The aim was to find the pressure at which the volume per atom of H4CSN2 (Pmc2_1) reached 8.767 Å³, within 0.100 Å³. This was determined by calculations with r2SCAN+D3(BJ)-ATM in the unnamed code. Only the settings 0, 1, 2 and 4 GPa were open to calculation.

A first calculation at 0 GPa yielded 10.685 Å³. The value so far was too high. Since pressure lowers the volume per atom, the next run used 1 GPa, which gave 9.904 Å³.

A straight line through the last two runs reached the target at about 2.5 GPa. The nearest available setting, 2 GPa, gave 9.370 Å³. The straight line through the two most recent results crossed the target near 3.1 GPa. At 4 GPa, the nearest available setting, the result was 8.745 Å³. This was within the tolerance, and the search ended.